The aim of this part is to find the biaxial strain in the (100) plane at which the mean nearest-neighbour distance of AlIn3As2P2 (Cm) reaches 2.4920 Å, to within 0.0030 Å, using LDA calculations in CP2K 2026.2. Only the settings 0, +1.5, +3 and +4.5 % were available for the runs.

I started with a run at +4.5 %, which gives 2.5121 Å.
It is known that stretching a crystal usually moves its atoms apart. As the current value was too high, this pointed towards +3 %, and that run returned 2.5013 Å.
A straight line through the last two runs reaches the target at about +1.7 %, so the next run was made at the nearest available setting, +1.5 %, which gives 2.4863 Å.
Neither +1.5 % nor +3 % meets the tolerance, although the target of 2.4920 Å lies between their results and the two settings are neighbours. The closest result is 2.4863 Å, from +1.5 %. Drawing a straight line between both results gives about +2.1 % for the target.